We look for the biaxial strain in the (001) plane that brings the Fermi velocity of In (I4/mmm) to 14.10 ×10⁵ m/s, to within 0.03 ×10⁵ m/s, with PW91 calculations run in FLEUR MaX-R8.1. Geometries come from an earlier relaxation with PBE. You can run the calculation at 0, +1.2, +2.4 and +3.6 %, but at no other setting.

Starting point: 0 %, giving 14.24 ×10⁵ m/s. The first run used an end setting of the range and its result was too high, so only settings on one side remain. The next is +2.4 %, which gives 13.78 ×10⁵ m/s.

From a straight line through the last two points, the target lies at about +0.7 %. At +1.2 %, the nearest available setting, the run gives 14.12 ×10⁵ m/s. The result is close enough to 14.10 ×10⁵ m/s, and the search ends here.

Table of the runs described above, in the order made:

| strain (%) | mean Fermi velocity (×10⁵ m/s) |
|---|---|
| 0 | 14.24 |
| 2.4 | 13.78 |
| 1.2 | 14.12 |